The question here is at which strain along a shortest lattice vector under uniaxial stress the minimum direct gap of Pt3TeSe4S (single layer) reaches 1.29 eV, within 0.01 eV. We answer it with SCAN calculations in VASP 6.6.1. All structures used here were first relaxed with PBEsol. The choice is limited to -0.8, 0, +0.8 and +1.6 %. Runs at other settings are not possible.

Our starting point is 0 %, which gives 1.36 eV. Since the result is too high and the direction is not yet known, a second run follows at -0.8 %, giving 1.29 eV. This is within the tolerance, so the search ends here.